The Fermi velocity of AlFeCo2 (Heusler) is to be brought to 5.83 ×10⁵ m/s, within 0.01 ×10⁵ m/s, by choosing the strain along [111] under uniaxial stress. optB88-vdW calculations in VASP are used. The possible settings are -1.5, -0.75, 0, +0.75 and +1.5 %. Values between them were not calculated.

The search starts at -1.5 %. This gives 5.77 ×10⁵ m/s. A result that is too low at an extreme setting leaves settings on one side only. The search therefore continued with 0 %. This run gave 5.89 ×10⁵ m/s. The last two runs define a straight line. It meets the target at about -0.75 %. The next run is at -0.75 %, the nearest setting. The result is 5.83 ×10⁵ m/s. This is close enough to the target. The search took three runs in all.